Finding the biaxial strain in its plane that gives Sb2TeSe2 (single layer) the wanted band gap

At which biaxial strain in its plane does the band gap of Sb2TeSe2 (single layer) reach 0.888 eV, within 0.020 eV? I answer this question with r2SCAN calculations in VASP 6.6.1. I can only run the calculation at the following settings: -3, -1.5, 0, +1.5 and +3 %.

The first run, at 0 %, gives 1.031 eV.
Since the result lies above the target and one run says nothing about the direction, I add a run at -1.5 %, which gives 1.141 eV.
The linear estimate from the last two runs puts the target at about +1.9 %. The nearest setting I can use is +1.5 %, and there I get 0.891 eV.
That is close enough to the target of 0.888 eV, and I stop after three runs.